For Na6S5O (P31m), the biaxial strain in the (0001) plane is varied until the volume per atom is within 0.09 Å³ of 21.47 Å³. All runs use PBEsol in VASP 6.6.1. No runs are provided outside the set 0, +1.2, +2.4 and +3.6 %.

The search starts at 0 %, which gives 20.75 Å³. Value so far: too low. Physically, stretching a crystal usually gives it more volume. The search therefore moves to +2.4 %, with the result 21.66 Å³. The target lies between the results at 0 % and +2.4 %. The next run, at +1.2 %, gives 21.19 Å³. Between +1.2 % and +2.4 %, which are neighbours in the set of settings, the result crosses 21.47 Å³ without coming within the tolerance. Closest: +2.4 %, 21.66 Å³. Estimated position of 21.47 Å³ by linear interpolation: about +1.9 %.